Target: a minimum optical phonon frequency of 78.34 cm⁻¹ ± 1.00 cm⁻¹ for GeTe (R3m). The setting varied is biaxial strain in the (0001) plane, and each run is a PBE calculation in CP2K. The available settings are limited to 0, +0.75, +1.5 and +2.25 %.

The search begins at 0 %, which yields 94.62 cm⁻¹. The first run used a setting at one end of the available range, and its value was too high. Only settings on one side therefore remain, and the next is +1.5 %, which gives 78.40 cm⁻¹. That lies close enough to 78.34 cm⁻¹, and the search stops after two runs.